The target is a lattice parameter c of 6.347 Å for AlIn4Sb5 (Imm2), within 0.005 Å. We calculate with PET-OMAD-S in UPET 0.3.1 to locate the pressure that gives it. Runs are available at 0, 0.5, 1, 1.5 and 2 GPa and at no other setting.

A first calculation at 0 GPa gives 6.441 Å. The value so far is too high. Since pressure usually shortens the lattice parameters, the search moves to 0.5 GPa, which gives 6.417 Å.

Drawing a straight line through the last two results places the target near 1.96 GPa. We take 2 GPa, the nearest setting we can use, and obtain 6.346 Å. This falls inside the tolerance, and no further run is needed.